## Screening crystals that contain carbon for a target elastic constant C33

The question is which of 11 crystals that contain carbon has an elastic constant C33 of 160.2 GPa, within 20.0 GPa. I answer it by calculating the candidates one after another with MACE-MPA-0 in MACE 0.3.16.

Before choosing, I collected the formation energy of each candidate from earlier calculations, as shown in the following table.

```
candidate            formation energy (eV/atom)
ZrHgCO (P3m1)                             -0.56
ZrMoCN (P3m1)                             -0.51
TaNbCN (P-6)                              -0.57
Hf5TiC2N4 (P-3m1)                         -1.53
GeSn2C (P-4m2)                             0.50
Cd2AgCCl (P4/mmm)                          0.29
Ge2SnC (R3m)                               0.43
Mg2Co3Pd3C2 (P-4m2)                       -0.06
Hf4VC5 (I4/mmm)                           -0.82
Ta2VMoC2 (P3m1)                           -0.46
Ti3NbC4 (R-3m)                            -0.81
```

For crystals that contain carbon, the elastic constant C33 is mostly lower where the formation energy is higher, according to earlier results. This guided my choice.

I started with Ta2VMoC2. Its elastic constant C33 comes out as 477.0 GPa. Above target, so the next candidate is GeSn2C, with a higher formation energy of 0.50 eV/atom. It gives 112.1 GPa. A straight line through the last two results puts the target at a formation energy of about 0.37 eV/atom. Of the remaining candidates, Ge2SnC comes nearest (0.43 eV/atom), and it gives 158.8 GPa. This crystal meets the target of 160.2 GPa, and I stopped the search here.